A target density of 13.84 g/cm³ for HfWN2 (P-6m2), within 0.20 g/cm³, is approached by varying the share of W replaced by Mo, with each run computed using r2SCAN in VASP 6.6.1. The accessible settings were limited to 0, 33.3, 66.7 and 100 %, and no intermediate values were considered.

A value of 12.79 g/cm³ results from the initial calculation at 66.7 %.

Since the value is too low and its dependence on the setting is not yet known, a run at 0 % is added, giving 14.97 g/cm³.

The target is estimated at roughly 35 % by a straight line through the last two points. The calculation is performed at the nearest available setting, 33.3 %, giving 13.88 g/cm³.

The target of 13.84 g/cm³ is thus met within the tolerance, and no further runs were required.

A complete list of the runs, in order of execution, is provided in the following table.

| share replaced (%) | density (g/cm³) |
|---|---|
| 66.7 | 12.79 |
| 0 | 14.97 |
| 33.3 | 13.88 |